The band gap of HfO2 (P2_1/c) is calculated at several values of share of Hf replaced by Zr with PBEsol in the unnamed plane-wave code, until it reaches 3.58 eV to within 0.02 eV. Runs can be carried out at 0, 25, 50, 75 and 100 %, and nowhere in between.

The search begins at 25 %, which gives 3.82 eV.

This lies above the target. To establish the direction, a second run is carried out at 0 %, which gives 3.97 eV.

A straight line through the last two runs reaches the target at about 65 %. The nearest available setting is 75 %, which gives 3.65 eV.

On a linear estimate from the two latest runs, the target lies near 91 %. The nearest setting is 100 %, giving 3.59 eV.

The run at 100 % gives 3.59 eV, which meets the target of 3.58 eV. This took four runs in all.